Which of 13 crystals that contain silicon has a maximum zone-centre phonon frequency without LO shift of 427.2 cm⁻¹ within 30.0 cm⁻¹? Candidates calculated in turn with PBEsol using SIESTA. Mean atomic mass of each candidate, already known:

```json
[
  {"candidate": "Ni3Si", "structure": "Cu3Au type", "mean atomic mass (u)": 51.0},
  {"candidate": "Si3Sn", "structure": "R3m", "mean atomic mass (u)": 50.7},
  {"candidate": "WSi2", "structure": "P6_222", "mean atomic mass (u)": 80.0},
  {"candidate": "NiPdSi2", "structure": "Pmn2_1", "mean atomic mass (u)": 55.3},
  {"candidate": "Nb2SiN", "structure": "P4/mmm", "mean atomic mass (u)": 57.0},
  {"candidate": "VPtSi", "structure": "half-Heusler", "mean atomic mass (u)": 91.4},
  {"candidate": "Si3N4", "structure": "P6_3/m", "mean atomic mass (u)": 20.0},
  {"candidate": "Si3C5", "structure": "P-43m", "mean atomic mass (u)": 18.0},
  {"candidate": "TaSiGe2", "structure": "P-4m2", "mean atomic mass (u)": 88.6},
  {"candidate": "CdSiP2", "structure": "I-42d", "mean atomic mass (u)": 50.6},
  {"candidate": "V3Si", "structure": "Pm-3n", "mean atomic mass (u)": 45.2},
  {"candidate": "SiGe", "structure": "Fmmm", "mean atomic mass (u)": 50.4},
  {"candidate": "ZnSiN2", "structure": "R3m", "mean atomic mass (u)": 30.4}
]
```

Previous results for crystals that contain silicon: higher mean atomic mass, mostly lower maximum zone-centre phonon frequency without LO shift. Used to order the candidates. Start with SiGe: 487.1 cm⁻¹. Above target. The next candidate, Nb2SiN, has a higher mean atomic mass of 57.0 u and returns 516.3 cm⁻¹. Away from the target with Nb2SiN, contrary to what mean atomic mass suggested. Continuing the search. Since the value was above the target, WSi2 was tried next, with a higher mean atomic mass of 80.0 u. The result was 424.9 cm⁻¹. Accepted as the crystal looked for. Total: three runs.